Target: a band gap of 1.298 eV for BaCu2O2 (I4_1/amd), with a tolerance of 0.006 eV. We vary the strain along [100] under uniaxial stress and calculate each case with optB88-vdW in CP2K. Before these calculations, the structures had been relaxed with r2SCAN. The settings we can actually compute are -1, 0, +1 and +2 %, and no others.

At +2 % the result is 1.223 eV. The first run used a setting at the end of the range. Its result was too low. Only settings on one side remain. The next run uses 0 %. It gives 1.301 eV. This is close enough to 1.298 eV, within the tolerance. The search ends after two runs.